This entry records a search for the biaxial strain in the (010) plane that brings the volume per atom of Ta2Nb2AsP3 (Cm) to 15.876 Å³, with a tolerance of 0.040 Å³. Each run uses PBEsol in VASP. Calculations are available only at -2.4, -1.2, 0, +1.2 and +2.4 %.

Starting at +2.4 %, the result is 16.348 Å³. At this stage the result is too high. It is known that stretching a crystal usually gives it more volume, so the search moved to +1.2 %, which gave 16.119 Å³.

A linear estimate from the last two runs puts the target at roughly -0.1 %. The closest setting available is 0 %, and it gives 15.897 Å³. As this is within the tolerance around the target, the search ends.